For ZrTi2NbSi4 (Pmm2), I look for the pressure that brings the density to 5.307 g/cm³, with a tolerance of 0.020 g/cm³. Each run is a PBEsol calculation in VASP. I can only run the calculation at the following settings: 0, 2.5, 5 and 10 GPa.

A run at 2.5 GPa comes first, and it yields 5.401 g/cm³. My result is too high at this point. Since pressure raises the density, the next setting should be 0 GPa. It gives 5.305 g/cm³. That meets the tolerance, and the search is complete. To hit 5.307 g/cm³ exactly, interpolation between the runs points to about 0.05 GPa.